The task is to find, among 10 films with (010) faces, one whose ionisation energy equals 5.840 eV to within 0.100 eV. Candidates are calculated one after another with PW91, using GPAW. The geometries were not optimised in these calculations but taken from an earlier relaxation with PBEsol.

Earlier calculations provide the band gap of each candidate, as listed below.

```
candidate        crystal structure                     film  band gap (eV)
SnSiO4(010)                   Cmmm                   12.9 Å           1.41
MgZnO2(010)                      –  11 Å, Mg at the surface           1.74
Si3GeSn2(010)                 Imm2          8.3 Å, H-capped           0.77
In3As2P(010)                  Imm2                   19.2 Å           0.58
Al3GaSb3P(010)                  Cm                    8.5 Å           0.83
GaAlP2(010)                 Pmc2_1                   13.3 Å           1.65
Si5Sn(010)                    Imm2         11.9 Å, H-capped           0.61
GeSnO4(010)                   Cmmm                    6.6 Å           1.33
MgZn2CdO4(010)                   –  11 Å, Cd at the surface           0.68
In6Sb2AsP3(010)                 Cm                   13.0 Å           0.71
```

Previous results for films with (010) faces reveal that the band gap and the ionisation energy tend to rise together, those with a larger band gap mostly having a higher ionisation energy. This helps to narrow the search.

The first calculation, for Si5Sn(010), yields 4.360 eV. Too low, then. Moving to a larger band gap leads to GeSnO4(010) (1.33 eV), for which the calculation returns 7.612 eV. Linear estimation gives a band gap of about 0.94 eV for the target. Among the candidates left, Al3GaSb3P(010) lies nearest at 0.83 eV, and its result is 4.837 eV. The search ends without a candidate to propose. Its guiding rule and the values computed so far narrow the band gap of the desired crystal to the range from 0.83 eV to 1.33 eV, and no candidate left untried falls inside it. Of the crystals examined, Al3GaSb3P(010) came closest, at 4.837 eV.